We determine the biaxial strain in the (0001) plane at which the volume per atom of Sc2AlGaO6 (R3) reaches 10.28 Å³ to within 0.03 Å³, using PET-OMAD-S calculations performed with UPET. Runs could be performed exclusively at 0, +1.2, +2.4 and +3.6 %, and no intermediate settings were considered.

An initial calculation at 0 % yields 10.19 Å³. The current value is too low. As stretching a crystal usually gives it more volume, the appropriate next setting is +2.4 %, for which the calculation returned 10.46 Å³. A straight line through the last two runs reaches the target at approximately +0.8 %. The nearest available setting, +1.2 %, gives 10.33 Å³. The target of 10.28 Å³ lies between the results for 0 % and +1.2 %, which are neighbouring settings, but neither result falls within the tolerance. The closer of the two is +1.2 %, at 10.33 Å³. Linear interpolation between them reaches the target at approximately +0.8 %.